Among 12 crystals of space group Immm, the search looks for one whose Debye temperature comes to 194.7 K, give or take 20.0 K, calculating candidates one by one with PET-OMat-S in UPET 0.3.1. Earlier calculations already provide the volume per atom of each candidate, listed in the table below.

```
candidate	volume per atom (Å³)
AgW3	16.48
CuAg3Sn2	19.96
TaNbSi2	15.93
Mn3Fe6SiGe2	11.27
Hf4NbN5	11.53
Ti2VC3	9.76
Fe2Ni3	11.14
Y2Se3	29.64
TiW3Si8	13.75
Zr4NbN5	11.90
CoPt2Si6	15.06
Ti4NbN5	9.92
```

Past results for crystals of space group Immm suggest that a larger volume per atom mostly comes with a lower Debye temperature. The search leans on that tendency when picking candidates.

For Fe2Ni3, the first crystal tried, the result is 460.1 K. Since the value is above the target, the search moves to a crystal with a larger volume per atom, namely AgW3 (16.48 Å³), which gives 278.2 K. Joining the last two results with a straight line points to a volume per atom of about 18.93 Å³. Among those still untried, CuAg3Sn2 (19.96 Å³) is nearest, and its result is 198.6 K. The result sits close enough to the target to settle the matter, and the search ends with this crystal after three runs.